This search covers 9 films that contain scandium. The target density of states near the Fermi level is 0.58 states/eV per atom, with a tolerance of 0.04 states/eV per atom. One candidate at a time is calculated with PBEsol, using GPAW 26.7.0. The mean nearest-neighbour distance of every candidate is known from earlier calculations. It is shown below.

```
candidate           crystal structure                    film  mean nearest-neighbour distance (Å)
ScVGe4(110)                      F222                   8.7 Å                                2.548
ScSi(001)                        Cmcm                  12.7 Å                                2.567
La2Sc3S5(110)                       –  9 Å, La at the surface                                2.571
ScGa4Mo2(101)                  I4/mmm                   8.2 Å                                2.596
Sc3Al(0001)                  P6_3/mmc                   5.0 Å                                2.923
LiSc(110)                      P4/mmm                  12.5 Å                                2.938
Sc5In5Sb4N6(11-20)                  –  8 Å, Sb at the surface                                2.326
ScInCu2(110)                  Heusler                   4.5 Å                                2.658
ScGe(001)                        Cmcm                  11.2 Å                                2.649
```

Earlier results for films that contain scandium help here. In them, mean nearest-neighbour distance and density of states near the Fermi level mostly increase together. The choice of candidate follows from this.

1. We start with ScInCu2(110). The calculation gives 0.65 states/eV per atom.
2. The value is too high. We therefore choose a crystal with a smaller mean nearest-neighbour distance. That crystal is ScGa4Mo2(101), with 2.596 Å. It gives 0.54 states/eV per atom.

This crystal meets the target within the tolerance. No further candidates are needed.